## Finding the biaxial strain in the (0001) plane at which CaZn2Sb2 (P-3m1) has the wanted mean nearest-neighbour distance

For CaZn2Sb2 (P-3m1), the task is to tune the biaxial strain in the (0001) plane until the mean nearest-neighbour distance is 2.778 Å, within 0.001 Å. Each setting is calculated with optB86b-vdW in VASP 6.6.1. We can run the calculation at -1.5, -1, -0.5 and 0 %, but not at settings between these values.

Our first calculation was done at -1 %. It gives 2.786 Å. Our current value was too high. Physics helps here: stretching a crystal usually moves its atoms apart. That fixes the side of the next setting, -1.5 %, and the run there gave 2.778 Å. This lies close enough to the target value of 2.778 Å, so no further runs are needed.